Search over 14 crystals of space group P-3m1 for a minimum direct gap of 1.26 eV, within 0.10 eV. One HSE06 calculation per candidate, run in VASP. The calculations used structures previously relaxed with r2SCAN. Known mean atomic mass of each candidate:

```
candidate,mean atomic mass (u)
CaMg2Bi2,101
SrMg2Bi2,111
Mg3As2,45
MgAl2C2,20
NaLi2LaBi2,99
Cd3SeS2,80
BaMg2As2,67
Si2Ge,43
SrZn2N2,49
AlGaAg2O4,47
Hf2N2O,80
CaCd2P2,65
Cd3Se2S,88
Hf2SeN2,93
```

The choice of candidates follows a trend seen earlier for crystals of space group P-3m1. Those with a higher mean atomic mass mostly have a smaller minimum direct gap.

First candidate: Cd3SeS2, minimum direct gap 1.41 eV. To bring the value down, Hf2SeN2 is chosen for its higher mean atomic mass (93 u). Result: 2.82 eV. Hf2SeN2 does not follow the trend in mean atomic mass and moves away from the target. Proceeding with the remaining candidates. To bring the value down, CaMg2Bi2 is chosen for its higher mean atomic mass (101 u). Result: 1.06 eV. A linear estimate puts the target at a mean atomic mass of about 100 u. NaLi2LaBi2 comes nearest with 99 u and yields 1.31 eV. NaLi2LaBi2 meets the target with 1.31 eV.